The task was to set the biaxial strain in the (0001) plane so that MoP (WC type) had a minimum optical phonon frequency of 331.4 cm⁻¹, within 1.0 cm⁻¹. Calculations with SevenNet-l3i5 in SevenNet 0.13.0 answered it. The answer had to come from runs at -2.4, -1.2, 0, +1.2 and +2.4 %. Those were the only settings allowed.

First we tried +1.2 %. That gave 323.2 cm⁻¹.

That was too low. One run did not show which way to go, so we tried +2.4 %. It gave 311.9 cm⁻¹.

Fitting a straight line to the last two points gave about +0.3 %. At 0 %, the nearest available setting, the value was 331.9 cm⁻¹.

The target was 331.4 cm⁻¹, and this result fell within the tolerance. The search ended.